## Screening crystals that contain arsenic by transverse speed of sound

Which of the 11 crystals that contain arsenic reaches a transverse speed of sound of 2.54 km/s, within 0.05 km/s, follows from calculations with PET-OMat-S in UPET, run for one candidate at a time. Earlier calculations give the volume per atom of each candidate, as the following table lists.

| candidate | structure | volume per atom (Å³) |
|---|---|---|
| AlGa2AsN2 | Imm2 | 14.704 |
| Al4As3P | P-43m | 22.844 |
| Ga3InSb2As2 | P3m1 | 28.408 |
| Ga3In4As7 | R3m | 27.183 |
| Ga6AsP5 | C222 | 21.324 |
| Al2Ga3Sb2As2P | Cm | 25.461 |
| AlGaIn3As4P | Cm | 26.429 |
| TiAs | NiAs type | 17.757 |
| GaInAs2 | P-4m2 | 26.691 |
| Sn3As4 | P-43m | 29.122 |
| AlGa3SbAs3 | R3m | 25.290 |

For crystals that contain arsenic, earlier results link a larger volume per atom to a lower transverse speed of sound in most cases. The choice of the next candidate follows this trend.

Sn3As4 comes first and gives 2.29 km/s. The value is too low, so GaInAs2, with a smaller volume per atom of 26.691 Å³, comes next and gives 2.36 km/s. The last two results, joined by a straight line, point to a volume per atom of about 20.440 Å³. Ga6AsP5 (21.324 Å³) lies nearest and gives 3.36 km/s. By a linear estimate, the target corresponds to a volume per atom of about 25.725 Å³. Of the candidates left, Al2Ga3Sb2As2P with 25.461 Å³ comes closest and returns 2.80 km/s. The result exceeds the target. The search moves to a larger volume per atom and takes AlGaIn3As4P (26.429 Å³), which gives 2.51 km/s. This crystal is the one the search looks for, so the search stops here.